### Determination of the biaxial strain in the (0001) plane at which ZrS2 (CdI2 type) attains a specified minimum direct gap

This entry documents a search for the biaxial strain in the (0001) plane at which ZrS2 (CdI2 type) attains a minimum direct gap of 1.69 eV (tolerance 0.01 eV), using r2SCAN in Quantum ESPRESSO. Before the present calculations, each structure was relaxed with PBE+D3(BJ). The search is restricted to the computed settings, namely 0, +0.5, +1 and +1.5 %.

At 0 %, the initial calculation yields 1.76 eV. A value that is too high at the outermost setting leaves only one direction open. This was the outcome of the first run, and the search continued with +0.5 %, which gave 1.73 eV. On a straight line through the last two results, the target lies at approximately +1.17 %. At +1 %, the closest available setting, the value is 1.69 eV. This is within the tolerance, and the search ends here.